Candidates: 12 crystals that contain gallium. Wanted: a density of states near the Fermi level of 0.42 states/eV per atom, allowing 0.01 states/eV per atom. Each is calculated in turn with WC in Elk. Structures were relaxed beforehand with PBEsol.

The table gives the mean atomic mass of every candidate, already known before the search.

| candidate | structure | mean atomic mass (u) |
|---|---|---|
| LiGaAuPt | F-43m | 117.2 |
| LiGaAgPt | F-43m | 94.9 |
| Ga4Ni | I4/mmm | 67.5 |
| LuGa3 | Cu3Au type | 96.0 |
| GaTlTeSe | P4mm | 120.2 |
| AlGaCo2 | P4/mmm | 53.6 |
| GaCuAg | P3m1 | 80.4 |
| TaGaP | P-62m | 93.9 |
| GaAg | CsCl type | 88.8 |
| GaCo | CsCl type | 64.3 |
| GaIn2P3 | P-3m1 | 65.4 |
| TiGa | P4/mmm | 58.8 |

Within crystals that contain gallium, earlier results suggest that a higher mean atomic mass mostly means a lower density of states near the Fermi level. Candidates picked with that in mind. For TiGa, taken first, the calculated density of states near the Fermi level is 0.68 states/eV per atom. Too high, so next a crystal with a higher mean atomic mass: LiGaAuPt (mean atomic mass 117.2 u), which gives 0.33 states/eV per atom. A straight line through the last two results puts the target at a mean atomic mass of about 102.2 u. Nearest of those left is LuGa3, at 96.0 u, and it gives 0.38 states/eV per atom. From a linear estimate the target should lie at a mean atomic mass of about 79.0 u. The nearest candidate still untried is GaCuAg, at 80.4 u, which gives 0.30 states/eV per atom. The result for GaCuAg moved away from the target, against the rule of thumb, so mean atomic mass is not all that counts. Carrying on. Result below target. Next candidate GaCo, whose mean atomic mass of 64.3 u is lower. It gives 0.60 states/eV per atom. Linear estimate from the last two results: target near a mean atomic mass of 74.0 u. Closest remaining candidate is Ga4Ni (67.5 u). Result: 0.42 states/eV per atom. This crystal meets the target of 0.42 states/eV per atom. Search ended after six runs.